## Adjusting pressure to reach a target maximum atomic spin moment in La2MnNiS6 (Fm-3m)

This search looks for the pressure that brings the maximum atomic spin moment of La2MnNiS6 (Fm-3m) to 2.812 μB within 0.007 μB. All runs use PBEsol in GPAW. For now, the runs are limited to the settings 0, 2.5, 5 and 7.5 GPa.

The search begins at 7.5 GPa, which gives 2.682 μB. Too low at the extreme setting means the remaining settings are all on one side. The next run uses 2.5 GPa and returns 2.765 μB. Next, 0 GPa is chosen as the setting nearest to -0.3 GPa, where a straight line through the last two runs meets the target. It gives 2.815 μB. The search is complete after three runs, since the value meets the tolerance.